Screening crystals of four elements for a wanted value of the band gap

The task is to find, among 10 crystals of four elements, one with a band gap of 2.56 eV ± 0.10 eV. Candidates are calculated one after another with PBEsol in VASP.

For each candidate, the table lists the mean nearest-neighbour distance obtained in earlier calculations.

| candidate | structure | mean nearest-neighbour distance (Å) |
|---|---|---|
| BaHg2AsP | P4mm | 2.78 |
| NbAlPb2O6 | Fm-3m | 2.10 |
| La2ScAlO6 | R3 | 2.05 |
| ZrHfTiO6 | P3m1 | 2.10 |
| TlCd2AgSe4 | I-42m | 2.62 |
| Li3TaTe2Se2 | F-43m | 2.54 |
| AlGaInAs3 | Cc | 2.48 |
| AgH2ClO | Cmcm | 1.50 |
| SrLi2Ta2Te7 | I4/mmm | 2.82 |
| ZrHfTiS6 | P3m1 | 2.49 |

The choice of candidates is guided by a trend seen in earlier results for crystals of four elements: where the mean nearest-neighbour distance is larger, the band gap is mostly smaller. The first candidate is Li3TaTe2Se2, with a band gap of 2.05 eV. Because the last result falls short of the target, AlGaInAs3 is taken next for its smaller mean nearest-neighbour distance of 2.48 Å. Its result is 0.58 eV. AlGaInAs3 takes the value further from the target, not closer, which shows that the mean nearest-neighbour distance is only part of the picture. The search carries on. Because the last result falls short of the target, La2ScAlO6 is taken next for its smaller mean nearest-neighbour distance of 2.05 Å. Its result is 3.94 eV. The value is too high. We move to a larger mean nearest-neighbour distance and take NbAlPb2O6 (2.10 Å), which gives 2.50 eV. The result matches the target of 2.56 eV within the tolerance, and this crystal is the one sought. The search ends after four runs.